This search asks which of 11 films with (0001) faces reaches a work function of 4.638 eV, within 0.080 eV. The work function is computed for a single candidate at each step, with PBE in VASP 6.6.1. Earlier calculations give the mean nearest-neighbour distance of each candidate, listed below.

| candidate | crystal structure | film | mean nearest-neighbour distance (Å) |
|---|---|---|---|
| AlCo2Si2(0001) | P-3m1 | 4.6 Å | 2.3444 |
| In2AgAu(0001) | – | 7 Å, In at the surface | 2.9240 |
| Cu2AgAu(0001) | – | 7 Å, Cu at the surface | 2.7215 |
| Sc3Cd(0001) | P6_3/mmc | 10.4 Å | 3.1326 |
| Rh3Mo(0001) | P6_3/mmc | 8.7 Å | 2.6039 |
| NiRe3(0001) | P6_3/mmc | 6.6 Å | 2.6261 |
| LaY2(0001) | – | 9 Å, Y at the surface | 3.5468 |
| Ga3Ni2(0001) | P-3m1 | 4.9 Å | 2.4996 |
| Tb(0001) | – | 9 Å, Tb at the surface | 3.5198 |
| LaSm2(0001) | – | 9 Å, Sm at the surface | 3.7584 |
| Ag2Au(0001) | CdI2 type | 7.2 Å | 2.9291 |

For films with (0001) faces, earlier results suggest a simple guide: a larger mean nearest-neighbour distance usually comes with a smaller work function. For In2AgAu(0001), the first candidate, we obtain 3.948 eV. With the result below the target, the next choice is Ga3Ni2(0001), which has a smaller mean nearest-neighbour distance of 2.4996 Å. Its result is 4.591 eV. This is close enough, so the search ends with this crystal after two runs.